The aim was to find the strain along [100] under uniaxial stress at which the volume per atom of SiGeN2O (Cc) came to 13.031 Å³, within 0.020 Å³. The runs used PBE in VASP 6.6.1. Only a fixed set of settings was available for the simulations: -2, -1, 0, +1 and +2 %.

A first calculation at 0 % yielded 13.173 Å³. The value so far was too high. Since stretching a crystal usually gives it more volume, the next run used -1 %, which gave 13.081 Å³. The last two runs, joined by a straight line, pointed to roughly -1.5 %. At -2 %, the closest setting on offer, the result was 12.998 Å³. The target of 13.031 Å³ lay between the results for -2 % and -1 %, two neighbouring settings, but neither came within the tolerance. The closer of the two was -2 %, at 12.998 Å³. A straight line between the two results reached the target at about -1.6 %.